To find the strain along [0001] under uniaxial stress that brings the volume per atom of Ag5Pb2O6 (P-31m) to 15.228 Å³ within 0.005 Å³, a series of vdW-DF-C09 calculations was run in SIESTA. Calculations are, however, available only at -3.6, -2.4, -1.2 and 0 %, so the answer must be drawn from these settings alone.

We begin at 0 %, which gives 15.262 Å³. −2.4 % is the setting taken next. The reasoning is straightforward: the value is at present too high, and stretching a crystal usually gives it more volume. At −2.4 % the calculation gives 15.203 Å³. Drawing a straight line through the two most recent results, one expects the target at roughly −1.4 %. At −1.2 %, the nearest available setting, the value is 15.229 Å³. This agrees with the target of 15.228 Å³ to within the tolerance, and the search ends after three runs.